Among 11 crystals of space group I4/mmm, we search for one with a degree of spin polarisation near the Fermi level of 21.3 % within 2.0 %. Candidates are computed one by one using r2SCAN+rVV10 in VASP. All structures had previously been relaxed at the PBE level.

The table below lists the known mean atomic mass of every candidate.

```
candidate    mean atomic mass (u)
Mn2Bi2Se2O3                  81.5
LuFe2B2                      61.7
Fe4Co                        56.5
YFe2B2                       44.4
MgFe2B2                      31.5
Fe2PdPt                     103.3
Al4CoNi2Pt                   59.9
VPt3                        159.0
Ni2PdPt                     104.7
BaMnSb2                     108.9
Co4Cu3Ag                     66.8
```

The choice of candidates relies on a trend from earlier results for crystals of space group I4/mmm: a higher mean atomic mass mostly goes with a higher degree of spin polarisation near the Fermi level.

First in line is Mn2Bi2Se2O3, with a degree of spin polarisation near the Fermi level of 31.0 %.

Since the value is too high, LuFe2B2 is tried next, having a lower mean atomic mass of 61.7 u. It yields 21.6 %.

Since this agrees with the target of 21.3 %, the search ends with this crystal.